Which of 12 films that contain chlorine has an electron affinity of 2.6 eV, within 0.1 eV? The electron affinity is calculated with HSE06@PBE in GPAW, one candidate at a time. Relaxation of the crystal structures preceded these calculations and was carried out with LDA. Each candidate's band gap is known from earlier work of this kind and is shown in the following table.

```
candidate      crystal structure                    film  band gap (eV)
K2BrCl(10-10)               R-3m                   3.8 Å            4.4
YClO(101)                 P4/nmm                   9.9 Å            5.9
PbClF(100)                P4/nmm                   6.0 Å            4.2
KAuCl4(100)               I4/mcm                  10.6 Å            2.9
K2ICl(11-20)                R-3m                   4.5 Å            4.9
Ba2PCl(11-20)               R-3m                   6.8 Å            1.2
RbGaClF3(100)                  –  7 Å, Cl at the surface            6.8
Cs2TeCl6(111)              Fm-3m                  17.4 Å            3.2
CsCl(110)              CsCl type                  16.8 Å            5.7
Os2P2NCl(010)                 Pc                   5.6 Å            0.7
Li2LuCl5(100)               I4/m                  12.1 Å            5.0
CsICl2(11-20)               R-3m                  15.0 Å            3.2
```

Earlier results for films that contain chlorine show that those with a larger band gap mostly have a smaller electron affinity, and this guides the choice among the candidates.

1. Calculated first, Os2P2NCl(010) has an electron affinity of 4.6 eV.
2. The result exceeds the target, and the search turns to a larger band gap. The choice is Cs2TeCl6(111), at 3.2 eV, which yields 3.2 eV.
3. The target should lie near a band gap of 4.3 eV, by a straight line through the last two results. PbClF(100) has 4.2 eV, the nearest value left. The calculation gives 2.6 eV.

This is the crystal the search was meant to find, and it took three runs to reach it.